We go through 8 crystals of space group I4/m that contain oxygen one at a time, computing the density with PW91 in SIESTA 5.4.2, until one lands within 0.1 g/cm³ of 4.9 g/cm³. Known beforehand for all candidates, the mean atomic mass is:

```
candidate,mean atomic mass (u)
Sr2ZrHfO6,54
Sr2ZrTiO6,41
Sr2HfPbO6,66
Sr2HfNbO6,54
Sr2ScVO6,37
Ti4O5,30
Sr2HfSnO6,57
Sr2HfTiO6,50
```

Among crystals of space group I4/m that contain oxygen, a higher mean atomic mass mostly goes with a higher density, according to earlier results. The search uses this to pick candidates. Sr2ZrTiO6 goes first, with a density of 5.2 g/cm³. The result lies above the target. Next is Sr2ScVO6, whose mean atomic mass is lower (37 u), and it yields 4.9 g/cm³. That settles it. This crystal is the one sought, found after two runs.